**A screen of crystals that contain phosphorus for a chosen maximum zone-centre phonon frequency without LO shift**

The task was to find a crystal with a maximum zone-centre phonon frequency without LO shift of 352.0 cm⁻¹, within 30.0 cm⁻¹, among 14 crystals that contain phosphorus. Calculations used SevenNet-l3i5 in SevenNet 0.13.0, one crystal after another. The table below lists the known mean atomic mass of each candidate.

| candidate | structure | mean atomic mass (u) |
|---|---|---|
| Mn3Ni3GeP2 | P-6 | 52.8 |
| Cu3Si2GeP6 | C2 | 42.1 |
| In2PF | P4/nmm | 69.9 |
| Li2TaPO6 | P4/m | 32.2 |
| CdGeP2 | I-42d | 61.7 |
| BaSrZnP2 | Cmc2_1 | 70.5 |
| In3SbAsP | P3m1 | 95.4 |
| TaNb2PO10 | P4mm | 39.8 |
| ZrFeP | P-62m | 59.3 |
| Ga6As5P | P3m1 | 68.7 |
| ZnPbPF | P4/nmm | 80.6 |
| Ga6Sb3As2P | P31m | 80.4 |
| TaPO | C2/m | 76.0 |
| BaPd2AsP | P4mm | 91.2 |

Among crystals that contain phosphorus, a higher mean atomic mass had mostly gone with a lower maximum zone-centre phonon frequency without LO shift in earlier results. We used this to choose. TaNb2PO10 was calculated first. The maximum zone-centre phonon frequency without LO shift was 1034.7 cm⁻¹. That was too high. So a crystal with a higher mean atomic mass came next: BaPd2AsP, with 91.2 u. It gave 244.2 cm⁻¹. From the last two results, a straight line pointed to a mean atomic mass near 84.2 u. We took ZnPbPF, whose mean atomic mass was 80.6 u. It gave 282.5 cm⁻¹. We drew a straight line through the last two results. It reached the target at a mean atomic mass of about 61.4 u. The closest remaining candidate was CdGeP2 (61.7 u). It gave 319.0 cm⁻¹. The linear estimate gave a mean atomic mass of about 44.6 u. Cu3Si2GeP6, at 42.1 u, was the nearest candidate left. Its result was 471.6 cm⁻¹. Fitting a straight line to the last two results gave a mean atomic mass of about 57.5 u. The next run was on ZrFeP, with 59.3 u. The value was 380.3 cm⁻¹. This was the crystal we were looking for. The search stopped.